Which of 11 crystals of space group F-43m has a formation energy of −2.2712 eV/atom, within 0.0900 eV/atom? The formation energy is calculated for one candidate at a time, with AM05 in SIESTA 5.4.2. The mean nearest-neighbour distance of every candidate is known from earlier calculations. Here they are.

```
candidate   mean nearest-neighbour distance (Å)
Li2AuBi                                    2.92
CsLiMoO4                                   2.03
KCaZrNbO6                                  2.16
Al5AgS8                                    2.35
LiAl5S8                                    2.33
BaMgHfTiO6                                 2.14
HfSiO4                                     1.68
NaLiTi4O8                                  2.01
SiCO4                                      1.41
Zn2SeS                                     2.36
CsLiCrO4                                   1.93
```

A rule from earlier results applies to crystals of space group F-43m. Those with a larger mean nearest-neighbour distance mostly have a higher formation energy. So the mean nearest-neighbour distance guides the choice.

First up: Al5AgS8, with a formation energy of −0.9398 eV/atom. Above target, so the search turns to a smaller mean nearest-neighbour distance. CsLiCrO4 has 1.93 Å and gives −2.2152 eV/atom. That is close enough to −2.2712 eV/atom. The search ends after two runs.